This search goes through 15 point defects in crystals that contain hafnium looking for a change in volume per atom of −1.0 % (tolerance 0.2 %). Each candidate is calculated on its own, using PBE+D3(BJ) in VASP 6.6.1. Earlier calculations give the distance to the site's neighbours for all candidates, collected in this table.

\begin{tabular}{lrrr}
\hline
candidate & crystal structure & defect & mean distance to neighbours (Å) \\
\hline
ZrHfCl8 & P2 & Te-doped, cell of 30 atoms & 2.9283 \\
ZrHfSn2Se4S4 & C2/m & 25\% N & 2.1092 \\
Hf4Te3Se5 & Cm & 20\% P & 2.5610 \\
ZrHfTeS3 & P3m1 & Nb-doped, cell of 24 atoms & 2.5088 \\
Zr2HfS6 & C2/m & 25\% Sb & 2.5935 \\
HfSeS & P3m1 & Bi-doped, +1.5\% biaxial strain in the (0001) plane, cell of 27 atoms & 2.9559 \\
ZrHfSe3S3 & Pm & As-doped, cell of 32 atoms & 2.8431 \\
HfTeSe & P3m1 & P-doped, cell of 27 atoms & 2.5136 \\
ZrHf3Se4S4 & P3m1 & Cl-doped, cell of 36 atoms & 2.6833 \\
ZrHf2SeS5 & P3m1 & 12.5\% V & 2.4866 \\
HfSn3Se6S2 & P3m1 & I-doped, cell of 36 atoms & 3.0009 \\
HfTe2 & CdI2 type & Cl-doped, cell of 27 atoms & 2.6771 \\
Hf3SeS5 & P3m1 & Cl-doped, cell of 36 atoms & 2.6406 \\
HfSe2 & CdI2 type & As-doped, −1\% biaxial strain in the (0001) plane, cell of 27 atoms & 2.6383 \\
HfTaSe4 & P-6m2 & Br-doped, cell of 24 atoms & 2.7653 \\
\hline
\end{tabular}

The choice is guided by earlier results for point defects in crystals that contain hafnium, where a larger distance to the site's neighbours mostly came with a larger change in volume per atom.

Bi-doped HfSeS goes first and gives 1.1 %. Since the value exceeds the target, the next candidate is Cl-doped ZrHf3Se4S4, whose distance to the site's neighbours is smaller at 2.6833 Å. Its result is −0.1 %. The linear estimate points to a distance to the site's neighbours of about 2.4788 Å. Closest among the rest is ZrHf2SeS5 with 12.5% V, with 2.4866 Å. Result: −1.7 %. Linear estimate: a distance to the site's neighbours of about 2.5727 Å. The nearest remaining candidate is Hf4Te3Se5 with 20% P at 2.5610 Å, which gives −3.8 %. The result for Hf4Te3Se5 with 20% P goes against the guide, so there is more at play than distance to the site's neighbours. We keep going. We are below the target and therefore move to a larger distance to the site's neighbours. For Cl-doped Hf3SeS5, at 2.6406 Å, we find −0.2 %. A straight line through the last two results puts the target at a distance to the site's neighbours of about 2.6229 Å. Of those left, As-doped HfSe2 (2.6383 Å) is closest, and it gives −0.9 %. So this crystal is the one the search was after. Done after six runs.